**Finding a crystal with a chosen minimum optical phonon frequency among crystals of space group Imm2 that contain phosphorus**

Which of 11 crystals of space group Imm2 that contain phosphorus had a minimum optical phonon frequency of 78 cm⁻¹, within 3 cm⁻¹? To find out, we calculated the minimum optical phonon frequency of one candidate at a time, using PET-MAD-S 1.6 in UPET. Earlier calculations had given us the bulk modulus for each candidate. The table below lists them.

| candidate | bulk modulus (GPa) |
|---|---|
| GaIn4P5 | 66 |
| Al4GaAs2P3 | 74 |
| GaIn4As3P2 | 60 |
| Al2GaP3 | 80 |
| In5SbP4 | 59 |
| Al5SbAs2P2 | 68 |
| Al5As4P | 70 |
| Ga5SbAs2P2 | 65 |
| B3PN2 | 255 |
| In5SbAs2P2 | 56 |
| Al6BAs6P | 75 |

Our choice was guided by earlier results for crystals of space group Imm2 that contain phosphorus. In those, a higher bulk modulus had mostly come with a higher minimum optical phonon frequency. As the first candidate we took GaIn4P5. The result was 57 cm⁻¹. We were below the target. Following the rule of thumb, we tried Al2GaP3, whose bulk modulus of 80 GPa is higher. The result was 117 cm⁻¹. From a linear estimate through the last two points, the target lay near a bulk modulus of 71 GPa. The nearest candidate left was Al5As4P, with 70 GPa. Its result was 78 cm⁻¹. That was close enough, and we had found the crystal we were after.